The aim here is to find the biaxial strain in the (0001) plane at which AlInO3 (R3c) attains a band gap of 2.8 eV, to within 0.1 eV. The answer comes from calculations with LAK, run in VASP 6.6.1. The atomic positions and cell shapes come from a prior relaxation at the PBE level. Within this study, a crystal can be computed at 0, +1.5, +3 and +4.5 % only.

The search begins at 0 %, where the result is 3.2 eV.

Since the first run already used an extreme setting and its result came out too high, there was no choice about the direction of the next step. That step was +3 %, with a result of 2.8 eV.

That meets the target: at +3 %, the value is 2.8 eV, and the search ends after two runs.